## Searching among crystals of 5 elements for a chosen elastic constant C11

Task: among 10 crystals of 5 elements, locate one whose elastic constant C11 lies within 10.00 GPa of 134.32 GPa. Each candidate gets its own MACE-MPA-0+D3(BJ) calculation in MACE. Earlier calculations give the volume per atom for each candidate, listed in the table below.

\begin{tabular}{lrr}
\hline
candidate & structure & volume per atom (Å³) \\
\hline
ZrSiGePbO8 & I-4 & 10.806 \\
NaLiTaNbSe6 & R3 & 22.552 \\
In3TlCdAs4Se & R3m & 29.078 \\
Sc4Al2GaInO12 & R3 & 10.696 \\
Ba6Na2BiAsO12 & R-3 & 16.706 \\
ZrHfSiGeO8 & I-4 & 10.256 \\
Na2ScH4ClO4 & P4/nmm & 13.317 \\
LuAl2CNO & R-3m & 11.641 \\
Zn2AlGaIn2O8 & R3m & 11.706 \\
AlIn7Te2Se3S3 & P3m1 & 29.349 \\
\hline
\end{tabular}

Among crystals of 5 elements, a larger volume per atom mostly goes with a lower elastic constant C11, according to earlier results. The search uses this to pick candidates. The calculation for NaLiTaNbSe6, our first pick, gives 63.60 GPa. Too low. We pick Ba6Na2BiAsO12 with a smaller volume per atom of 16.706 Å³ and obtain 137.53 GPa. This crystal fits 134.32 GPa, so the search closes after two runs.